For Ti3Pd3Si2Ge (P-62m), the biaxial strain in the (0001) plane is to be found at which the density equals 7.48 g/cm³ within 0.01 g/cm³. To this end, a series of calculations is performed in GPAW with r2SCAN. Runs were possible at -3.6, -2.4, -1.2 and 0 % only, and the discussion below is confined to these settings.

Beginning at 0 %, the first run returns 7.22 g/cm³. At -1.2 %, the calculation gives 7.30 g/cm³. This setting was selected because the preceding value was too low and because stretching a crystal usually lowers its density.

A straight line through the last two results reaches the target at about -3.9 %. The nearest available setting is -3.6 %, which gives 7.48 g/cm³. With this result, the target of 7.48 g/cm³ is met within the tolerance, and the search concludes after three runs.